In this search, the setting that changes is the share of Sb replaced by P, and the goal is a density of 4.5 g/cm³ for AlGaSbAs (P3m1), within 0.1 g/cm³. All runs use PBEsol in VASP. It helps to keep in mind that the calculations cover just 0, 33.3, 66.7 and 100 %, and nothing beyond these settings.

The first run, at 0 %, gives 4.7 g/cm³. The first run already used a setting at one end of the available range, and its result came out too high. That leaves only settings on one side to try, so the next run uses 33.3 %. It gives 4.5 g/cm³. The value now falls within the accepted range around the target, so the search is complete after two runs.